# Finding the pressure that gives AlInO3 (C2/m) a chosen band gap

At which pressure does the band gap of AlInO3 (C2/m) come to 2.418 eV, within 0.010 eV? Calculations with PBE in VASP give the answer. Calculations are available only at the following settings: 0, 2, 4 and 6 GPa.

The search begins with a run at 0 GPa. The result is 2.321 eV. The first run was made at an extreme setting, and the result was below the target. Only one side of the range is left to try. With 2 GPa the value is 2.424 eV. The result lies within the tolerance, and no further runs are needed.